Selecting among crystals of space group Pm that contain nitrogen by shear modulus

This section identifies which of 15 crystals of space group Pm that contain nitrogen reaches a shear modulus of 22.2 GPa to within 5.0 GPa. Each candidate is calculated in turn with PET-OMat-S in UPET.

Values of formation energy for all candidates, known from earlier calculations, are collected in the table below.

```
candidate   formation energy (eV/atom)
HfTiCN                           -1.37
AlInB2N4                         -0.61
TaNbV2N4                         -1.16
MgGaInSnN4                       -0.28
GaIn2N3                          -0.10
YScGa2N4                         -1.00
GaIn5N6                          -0.03
AlIn2AsN4                        -0.10
Al4SbAs2N                        -0.39
HfTiN                            -1.31
Ta4NbWCN5                        -0.93
Al2Ga4As5N                       -0.35
AlIn7Sb2N6                        0.07
Y2Sc3In3N8                       -1.04
Zr2Hf4C5N                        -1.16
```

For crystals of space group Pm that contain nitrogen, earlier results indicate that the shear modulus is mostly lower where the formation energy is higher. This trend guides the search.

Y2Sc3In3N8 is calculated first and gives a shear modulus of 104.2 GPa. This is above the target, so a crystal with a higher formation energy is next: Al2Ga4As5N, with -0.35 eV/atom. It gives 40.9 GPa. Since the result exceeds the target, the next candidate has a higher formation energy. This is MgGaInSnN4 (-0.28 eV/atom), which gives 68.8 GPa. With MgGaInSnN4, the result departs further from the target, contrary to expectation. Factors other than the formation energy therefore matter, and we continue. Since the result exceeds the target, the next candidate has a higher formation energy. This is AlIn7Sb2N6 (0.07 eV/atom), which gives 24.9 GPa. This crystal is therefore the one sought, found after four runs.